We search 11 crystals of space group P4mm for a mean nearest-neighbour distance of 2.3575 Å, allowing 0.0200 Å. The candidates are calculated one after another with r2SCAN+rVV10, using VASP.

We already know the mean atomic mass of each candidate. The values are these:

\begin{tabular}{lr}
\hline
candidate & mean atomic mass (u) \\
\hline
MgCdSn2O4 & 55 \\
Ba2ZrTiO6 & 51 \\
Ca2GeSnF8 & 35 \\
Cd4TeSeS2 & 90 \\
Nb2W2CN & 97 \\
Pb2SeS & 131 \\
SrZrO3 & 45 \\
Cd2CuSn3O6 & 62 \\
Bi2BrClO2 & 94 \\
SrTiO3 & 37 \\
ZnPb3O4 & 94 \\
\hline
\end{tabular}

Earlier results for crystals of space group P4mm show that those with a higher mean atomic mass mostly have a larger mean nearest-neighbour distance. This guides the choice.

First, Pb2SeS is calculated. The result is 2.9592 Å.

Since the value is too high, we choose Cd2CuSn3O6, whose mean atomic mass is lower, at 62 u. Its result is 2.1415 Å.

The linear estimate from the last two results is a mean atomic mass of about 80 u. Of the crystals left, Cd4TeSeS2, at 90 u, is nearest, and it gives 2.6786 Å.

The search therefore ends without a match. Taken together, the results so far and the rule that guided the search place the mean atomic mass of the wanted crystal between 62 u and 90 u, yet none of the untried candidates falls in that range. The nearest value came from Cd2CuSn3O6, at 2.1415 Å. This conclusion rests on three runs.